Among 16 crystals that contain germanium, one with a density of 7.086 g/cm³, within 0.100 g/cm³, was sought. Candidates were calculated one after another with CHGNet 0.3.0+D3(BJ), using the chgnet package.

For all candidates, the mean atomic mass was known beforehand:

<table>
<tr><th>candidate</th><th>structure</th><th>mean atomic mass (u)</th></tr>
<tr><td>GeO2</td><td>C2/c</td><td>34.88</td></tr>
<tr><td>SiGe</td><td>zinc blende</td><td>50.36</td></tr>
<tr><td>MgGe2PbN4</td><td>Cm</td><td>54.10</td></tr>
<tr><td>SiGeO4</td><td>P-42_1m</td><td>27.45</td></tr>
<tr><td>TiGeO4</td><td>P-42_1m</td><td>30.75</td></tr>
<tr><td>ZnGeN2</td><td>Pna2_1</td><td>41.51</td></tr>
<tr><td>Ge3N4</td><td>P6_3/m</td><td>39.13</td></tr>
<tr><td>GeO2</td><td>Pbcn</td><td>34.88</td></tr>
<tr><td>Si2GeN4</td><td>P2_1/m</td><td>26.40</td></tr>
<tr><td>Ge3SnO8</td><td>P2/m</td><td>38.72</td></tr>
<tr><td>HfTi2GeO8</td><td>P2</td><td>39.57</td></tr>
<tr><td>SiGe3O8</td><td>P2/m</td><td>31.16</td></tr>
<tr><td>GeSn3O8</td><td>C2/m</td><td>46.40</td></tr>
<tr><td>Hg2GeSe4</td><td>I-4</td><td>112.81</td></tr>
<tr><td>GeSn2Se6</td><td>C2/m</td><td>87.10</td></tr>
<tr><td>GeC3O8</td><td>C2</td><td>19.72</td></tr>
</table>

Earlier results for crystals that contain germanium showed that those with a higher mean atomic mass mostly had a higher density, and this guided the choice of candidates.

First, GeC3O8 was taken, giving a density of 3.672 g/cm³. The value lay below the target, so GeSn2Se6, with a higher mean atomic mass (87.10 u), followed. It gave 6.100 g/cm³. Too low. The search moved to a higher mean atomic mass and chose Hg2GeSe4, at 112.81 u, which gave 7.090 g/cm³. As this crystal met the target of 7.086 g/cm³, it was taken as the result of the search.